At what biaxial strain in the (100) plane is the strain normal to the plane of SiO2 (rutile) 0.604 %, to within 0.080 %? We find out with BKS calculations in LAMMPS. Runs are possible only at -1, -0.5, +0.5 and +1 %.

At +0.5 %, the first result is −0.394 %. Because a crystal that is stretched in a plane usually gets thinner across it, a value that is too low calls for a step toward −0.5 %. That run yields 0.418 %. The last step went the right way but not far enough, so the next run goes on to −1 %. It gives 0.832 %. −1 % and −0.5 % sit next to each other in the list of settings. Their results enclose 0.604 %, but each misses it by more than the tolerance. The search stops here with −0.5 % as the closest, at 0.418 %. A straight line between the two points crosses the target near −0.72 %.

Here are the runs, listed in the order in which they were carried out.

```
strain (%)  normal strain (%)
0.5                    −0.394
−0.5                    0.418
−1                      0.832
```